This search looks for the share of Sn replaced by Pb that brings the lattice parameter b of Ge2Sn3C (I-4m2) to 5.90 Å within 0.01 Å, using UPET with PET-OMAD-S. You can choose from 0, 16.7, 66.7, 83.3 and 100 %. Other settings cannot be run.

Our first setting is 16.7 %, which gives 5.73 Å. Too low so far. A second run at 0 % will show which direction to take, and it gives 5.69 Å.

From the last two runs, a linear estimate lands at about 88 %. The closest setting we have is 83.3 %. There the value is 5.87 Å. Going by a straight line through the two latest results, the target should be at roughly 97 %. So we take 100 %, the nearest available, and obtain 5.92 Å. The closest result is 5.92 Å, from 100 %, but it is still outside the tolerance. The target 5.90 Å lies between the results for the neighbouring settings 83.3 % and 100 %, and a linear estimate places it at about 93 %.